Searching crystals that contain niobium for a given density of states near the Fermi level

The search covers 13 crystals that contain niobium. For each candidate, VASP 6.6.1 calculates the density of states near the Fermi level with AM05. The target is 1.60 states/eV per atom, with a tolerance of 0.05 states/eV per atom.

Earlier calculations give the mean nearest-neighbour distance for every candidate. They are listed below.

| candidate | structure | mean nearest-neighbour distance (Å) |
|---|---|---|
| Nb3Al | Pm-3n | 2.6551 |
| TaNb | P4/mmm | 2.7357 |
| NbAlCN | P3m1 | 1.9844 |
| Nb4WC2N3 | P-6m2 | 2.2019 |
| Ba2TiNbO6 | P4/mmm | 2.1712 |
| TaNbRu2 | P4/mmm | 2.6924 |
| TiNbAl2Cu4 | P4/mmm | 2.5800 |
| NbNi2Si2 | I4/mmm | 2.3363 |
| NbVCN | P3m1 | 2.0990 |
| NbAlCu2 | P4/mmm | 2.5732 |
| NbMnP2 | P-3m1 | 2.3532 |
| TaNb2WP4 | Amm2 | 2.4789 |
| TiTaNb2 | P4mm | 2.8187 |

Among crystals that contain niobium, a larger mean nearest-neighbour distance mostly goes with a higher density of states near the Fermi level. The search uses this to choose the next candidate.

1. Candidate one is TaNbRu2. It yields 0.87 states/eV per atom.
2. The target is higher than this result. The next choice is TiTaNb2, whose mean nearest-neighbour distance is larger, at 2.8187 Å. It gives 1.62 states/eV per atom.

This is the crystal the search was looking for. It was found after two runs.